Here we look for the pressure at which the lattice parameter c of Ga2SeS (P-6m2) equals 15.2191 Å, within 0.0300 Å, based on PBE+D3(BJ) calculations in VASP 6.6.1. Runs are available only at the following settings: 0, 1, 2 and 3 GPa.

Starting at 3 GPa, the calculation gives 15.0606 Å. At this point the value is too low. We know that pressure usually shortens the lattice parameters. Following that, the next choice is 2 GPa, and the result is 15.2136 Å. That is within the tolerance, so the search ends here.